# Strain along [100] under uniaxial stress needed for a chosen density in GdScO3 (Pnma)

We look for the strain along [100] under uniaxial stress at which GdScO3 (Pnma) has a density of 6.509 g/cm³. A deviation of up to 0.007 g/cm³ is accepted. Each run is a rigid-ion Morse calculation with LAMMPS 22 Jul 2025. Runs can be done at -3, -1.5, 0, +1.5 and +3 % and nowhere else. Any answer has to come from one of these settings.

We start at -3 %. The result is 6.615 g/cm³. The last result is too high. The relevant physics is that stretching a crystal usually lowers its density. -1.5 % lies on the side this suggests. Its result is 6.580 g/cm³. A linear estimate from the last two points puts the target near +1.5 %. We run +1.5 %, the closest setting. It gives 6.505 g/cm³. That is close enough to 6.509 g/cm³. We stop after three runs.